This search seeks the strain along [001] under uniaxial stress at which the density of TiW3 (P2/m) equals 15.53 g/cm³ within 0.01 g/cm³, computed with PBE in CP2K. Calculations are available only at -1.5, -0.75, 0, +0.75 and +1.5 %.

At -1.5 %, the result is 15.64 g/cm³. The value is too high. Since stretching a crystal usually lowers its density, the next setting is 0 %, which gives 15.57 g/cm³. A linear estimate from the last two runs points to about +0.86 %. We run the nearest setting, +0.75 %, and obtain 15.53 g/cm³. With this result within tolerance, the search for 15.53 g/cm³ ends.